# Searching crystals that contain oxygen for a given minimum direct gap

Consider 10 crystals that contain oxygen. Using r2SCAN+D3(BJ) in the unnamed plane-wave code, we calculate the minimum direct gap candidate by candidate until one reaches 2.0 eV within 0.1 eV. The calculations were done on structures relaxed beforehand with a separate method, r2SCAN.

Each candidate is listed below together with its mean atomic mass, which is known beforehand.

```
candidate  structure  mean atomic mass (u)
LiTaO3           R3c                    47
K2BiSbO4          C2                    59
ZnAlGaO4         R3m                    32
SrTiO3        I4/mcm                    37
Cs2BiSbO4         C2                    83
Al2O3           R-3c                    20
ScZnGaO4         R3m                    35
InGaZnO4         R3m                    45
Na2BiSbO4         C2                    55
Ag2BiSbO4         C2                    76
```

For crystals that contain oxygen, earlier results indicate that mean atomic mass and minimum direct gap mostly run against each other. A higher mean atomic mass tends to mean a smaller value of minimum direct gap, and we let this steer the search. The search opens with Al2O3, whose minimum direct gap is 7.1 eV. The value lies above the target, so the next candidate should have a higher mean atomic mass. We take Ag2BiSbO4, with 76 u, and obtain 1.3 eV. The value lies below the target, so the next candidate should have a lower mean atomic mass. We take K2BiSbO4, with 59 u, and obtain 2.1 eV. This crystal is therefore the one we were looking for.